This section finds the strain along [0001] under uniaxial stress that gives Mg4SiGeO8 (P3m1) a band gap of 3.963 eV, within 0.010 eV. All runs used PBEsol as implemented in VASP. Only -1.6, -0.8, 0, +0.8 and +1.6 % are available as settings for the runs.

Starting at -1.6 %, we obtain 4.006 eV. The result of the first run was too high. That run used a setting at the end of the range, so only one side was left to search. With 0 %, the value was 3.908 eV. From a straight line through the last two results, the target lies at about -0.90 %. At -0.8 %, the closest setting, the value is 3.959 eV. This is within the tolerance, and the search ends.